This search asks which of 16 crystals of three elements reaches an elastic constant C11 of 101 GPa, within 5 GPa. The elastic constant C11 is computed for a single candidate at each step, with r2SCAN+D3(BJ) in GPAW.

Here is the mean nearest-neighbour distance of each candidate, as found in earlier calculations.

```
candidate              mean nearest-neighbour distance (Å)
SiBiTe3 (P-31m)                                      2.605
Al3As2P (P3m1)                                       2.405
AlGa2P3 (I-4m2)                                      2.361
AlBP2 (R3m)                                          2.079
AlInTe2 (P-6m2)                                      2.708
TaPtSe4 (P-3m1)                                      2.550
ZnHgSe2 (P6_3mc)                                     2.491
HfSeS (P3m1)                                         2.593
LiZnAs (half-Heusler)                                2.538
GaIn3Te4 (P3m1)                                      2.743
HfSeS (P-3m1)                                        2.593
NaHgP (P6_3mc)                                       2.631
LiMg2Ag (Heusler)                                    2.850
GaAlP2 (P-4m2)                                       2.361
HfPtS4 (P3m1)                                        2.463
LiInTe2 (I-42d)                                      2.751
```

We let earlier results for crystals of three elements guide the choice. In those, the ones with a larger mean nearest-neighbour distance mostly have a lower elastic constant C11.

1. The search begins with HfSeS (P3m1), which gives 139 GPa.
2. Too high. We move to GaIn3Te4, whose mean nearest-neighbour distance is larger at 2.743 Å, and get 61 GPa.
3. Drawing a straight line through the two latest results suggests a mean nearest-neighbour distance of about 2.666 Å. The closest remaining candidate is NaHgP (2.631 Å), which gives 100 GPa.

That lies close enough to 101 GPa, so this is the crystal the search was meant to find.